Sr2SnO4 (Cmce): reaching a target electron affinity by varying the thickness of a film with (110) faces

Which thickness of a film with (110) faces gives Sr2SnO4 (Cmce) an electron affinity of 1.947 eV? A result within 0.030 eV counts as a hit. Runs are made with HSE06 in the unnamed plane-wave code. Only a fixed set of settings is available. These are 5.2, 7.8, 10.4 and 13 Å.

The first run is at 13 Å. It gives 2.248 eV. The first run was made at an extreme setting. Its result was too high. That leaves only the settings on one side. The next choice is 10.4 Å, which gives 2.241 eV. We moved toward the target but did not reach it. We continue to 7.8 Å. This gives 1.935 eV. This result matches 1.947 eV within the tolerance. So the search is complete.